The minimum optical phonon frequency of crystals of space group P2_1/m: looking for a match

Here we ask which of 10 crystals of space group P2_1/m comes within 3.0 cm⁻¹ of a minimum optical phonon frequency of 128.5 cm⁻¹. Calculations with PET-OMat-S in UPET 0.3.1 are run for one candidate after another.

The table below gives the bulk modulus for each candidate, taken from earlier calculations.

| candidate | bulk modulus (GPa) |
|---|---|
| NaGeI3 | 4.0 |
| HfTaNbN3 | 275.5 |
| TiPdSi2 | 138.0 |
| Si2PbN4 | 157.0 |
| NiMoSiGe | 155.3 |
| YSc2N3 | 173.7 |
| SiGeSnN4 | 164.7 |
| TiMo2 | 188.8 |
| Ti2NiRuSi2 | 175.1 |
| HfNbSiGe | 148.2 |

Earlier results show that, for crystals of space group P2_1/m, the minimum optical phonon frequency is mostly higher where the bulk modulus is higher. This is the rule we use to pick candidates. The search opens with Ti2NiRuSi2, whose calculated minimum optical phonon frequency is 109.5 cm⁻¹. That is too low, so next we take a crystal with a higher bulk modulus: TiMo2, whose bulk modulus is 188.8 GPa. It gives 126.5 cm⁻¹. With that, this crystal meets the target of 128.5 cm⁻¹, and no further candidates need checking.